# Strain along [010] under uniaxial stress as a control on the density of TaNb2VO10 (Pm)

At which strain along [010] under uniaxial stress does the density of TaNb2VO10 (Pm) reach 4.961 g/cm³, within 0.005 g/cm³? I answer this question with calculations using PBE in GPAW. The available data are limited to the settings -2.4, -1.2, 0, +1.2 and +2.4 %.

The first run, at +1.2 %, gives 4.939 g/cm³. The search has so far produced a value that is too low. As stretching a crystal usually lowers its density, the setting to try next is -1.2 %. Its result is 4.985 g/cm³. On a linear estimate from the last two runs, the target lies at about +0.1 %. The next run was therefore at 0 %, which is as close as the settings allow, and it gives 4.962 g/cm³. The result falls within the tolerance, and three runs were enough to reach it.